Among 10 films that contain gallium, which one has an ionisation energy of 4.78 eV to within 0.03 eV? I find out by calculating candidates one by one with PBEsol, in VASP 6.6.1. For each candidate, the table gives its band gap from earlier calculations.

| candidate | crystal structure | film | band gap (eV) |
|---|---|---|---|
| Ga3SbAs2(100) | Imm2 | 4.1 Å | 1.249 |
| GaSb(10-10) | wurtzite | 11.2 Å | 0.371 |
| Ga2AsP(100) | Pmn2_1 | 7.9 Å | 1.006 |
| GaInAsP(010) | Pm | 6.1 Å | 0.590 |
| GaInCu2O4(10-10) | P-3m1 | 10.9 Å | 0.419 |
| LiGaO2(100) | Pna2_1 | 8.1 Å | 1.992 |
| AlGaIn3P5(010) | Cm | 4.0 Å | 1.835 |
| Ga3SbP2(11-20) | P3m1 | 4.0 Å | 1.540 |
| Ga2In2BiP3(010) | Cm | 4.1 Å | 1.435 |
| Al3Ga2Sb4As(11-20) | R3m | 4.3 Å | 1.305 |

The choice is guided by a trend seen earlier for films that contain gallium. Where the band gap is larger, the ionisation energy is mostly higher as well. For AlGaIn3P5(010), the first candidate, the result is 5.55 eV. To bring the value down I take GaInAsP(010), whose band gap of 0.590 eV is smaller. It yields 5.22 eV. Since the result lies above the target, I choose a candidate with a smaller band gap. It is GaSb(10-10) (0.371 eV), and the result is 4.48 eV. A straight line through the last two results puts the target at a band gap of about 0.460 eV. Of the candidates left, GaInCu2O4(10-10) comes nearest with 0.419 eV, and it gives 5.13 eV. After four runs, I have not found a suitable crystal. The results and the search rule place the band gap of the wanted crystal between 0.371 eV and 0.419 eV, and no candidate left untried lies in that interval. The nearest value I obtained was 4.48 eV, for GaSb(10-10).